**Tuning the volume per atom of Au5Sn (R32) by biaxial strain in the (0001) plane**

At what biaxial strain in the (0001) plane would the volume per atom of Au5Sn (R32) reach 18.67 Å³, within 0.04 Å³? Calculations with r2SCAN in VASP 6.6.1 were used to find out. Only a fixed set of settings was available for the simulations: -3, -1.5, 0, +1.5 and +3 %.

The first run, at 0 %, gave 18.42 Å³.

The value so far was too low. Since stretching a crystal usually gives it more volume, the next run used +1.5 %, which gave 18.64 Å³.

That was close enough to 18.67 Å³, and the search ended after two runs.